Searching crystals of space group P4/mmm that contain nickel for a target degree of spin polarisation near the Fermi level

The question is which of 10 crystals of space group P4/mmm that contain nickel has a degree of spin polarisation near the Fermi level of 49.3 % within 2.0 %. To answer it, we calculate the degree of spin polarisation near the Fermi level with r2SCAN in Quantum ESPRESSO 7.5, taking the candidates one by one. The crystal structures used here had been relaxed beforehand with PBE.

We already know the mean atomic mass of all the candidates, and it is given in the following table.

```
candidate  mean atomic mass (u)
Fe2CoNi                    57.3
CoNi6Pt                    75.8
CoNi2Pd                    70.7
NbCo2Ni                    67.4
FeNi6Pt                    75.4
NiPd                       82.6
FeNi                       57.3
MnNi2Mo                    67.1
CoNiB2                     34.8
MnFeNi2                    57.0
```

Our choice is guided by earlier results for crystals of space group P4/mmm that contain nickel, in which a higher mean atomic mass mostly went along with a higher degree of spin polarisation near the Fermi level. For the first candidate, CoNiB2, the degree of spin polarisation near the Fermi level comes to 23.3 %. To raise the result, a candidate with a higher mean atomic mass is selected: MnFeNi2 (57.0 u), giving 48.5 %. The calculation for MnFeNi2 gives 48.5 %, which meets the target, so the search ends after two runs.